We seek the biaxial strain in the (001) plane at which the mean nearest-neighbour distance of Ga3AsPN (Cm) reaches 2.109 Å within 0.001 Å, using calculations with PBEsol in VASP. The accessible settings are limited to -0.5, 0, +0.5 and +1 %.

At 0 %, the first run yields 2.113 Å.

The value so far is too high. Since stretching a crystal usually moves its atoms apart, the next setting is -0.5 %, which gives 2.110 Å. This is within tolerance of the target, and the search ends.